The task is to find the share of Cs replaced by K giving CsF (rock salt) a density of 4.245 g/cm³, to within 0.100 g/cm³. Runs are done with PBEsol in the unnamed plane-wave code. The available settings are limited to 0, 25, 50, 75 and 100 %.

At 50 %, the first run gives 3.754 g/cm³. The value is too low. With one run the direction is unknown, so we try 25 %, which gives 4.278 g/cm³. The target, 4.245 g/cm³, is met within tolerance. Search complete.